# Adjusting shear strain between [010] and [100] to reach a specified mean nearest-neighbour distance in Ni3Pt (Cmmm)

Target: a mean nearest-neighbour distance of 2.5396 Å (tolerance 0.0020 Å) for Ni3Pt (Cmmm), to be reached by adjusting the shear strain between [010] and [100]. Method PBE, code GPAW. Runs are possible at 0, +1.5, +3 and +4.5 % only.

The first run, at 0 %, gives 2.5799 Å. The value from the first run, taken at a range limit, exceeds the target. The search continues on the one open side with +3 %, which gives 2.5529 Å. From the last two runs, a linear estimate gives roughly +4.5 %. The closest setting that can be used is +4.5 %. It yields 2.5395 Å. That meets the target of 2.5396 Å. Search complete.